The question is which of 8 crystals of space group Fdd2 reaches a band gap of 1.214 eV, to within 0.100 eV. Each candidate is calculated in turn using LAK in VASP 6.6.1. The calculations used crystal structures that had been relaxed beforehand with r2SCAN. The candidates and their known mean atomic masses are listed in the table.

| candidate | mean atomic mass (u) |
|---|---|
| P2Se5 | 65.26 |
| ZrP2S6 | 38.39 |
| TiP2S6 | 33.58 |
| HfP2S6 | 48.09 |
| NaBiTe2 | 121.79 |
| Sr3P4 | 55.25 |
| PdPtSi4 | 68.97 |
| TaNb2P3 | 76.61 |

Earlier results for crystals of space group Fdd2 show that those with a higher mean atomic mass mostly have a smaller band gap. This was used to guide the choice of the next candidate.

The first candidate is PdPtSi4, and its band gap comes out as 0.000 eV. Because this is too low, we move to a lower mean atomic mass and calculate ZrP2S6, whose mean atomic mass is 38.39 u. This gives 2.566 eV. From a straight line through the last two results, the target should lie at a mean atomic mass of about 54.50 u. Sr3P4, at 55.25 u, is the nearest of those left and gives 1.311 eV. This crystal meets the target within the tolerance, which ended the search after three runs.